**Finding the pressure that gives MoC (WC type) a target minimum optical phonon frequency**

The question addressed here is what pressure gives MoC (WC type) a minimum optical phonon frequency of 531 cm⁻¹, to within 2 cm⁻¹. Each step is a calculation with PBE, carried out in Quantum ESPRESSO 7.5. The available settings are limited to 0, 2.5, 5 and 10 GPa.

Starting at 0 GPa, the value obtained is 522 cm⁻¹. An undershoot at the very first run, which used the outermost setting, leaves a single direction open. Moving one step in that direction, to 5 GPa, gives 540 cm⁻¹. From a linear estimate the target should lie at roughly 2.5 GPa. The run is made at 2.5 GPa, the closest available setting, and returns 531 cm⁻¹. This meets the target within the tolerance, and the search finished after three runs.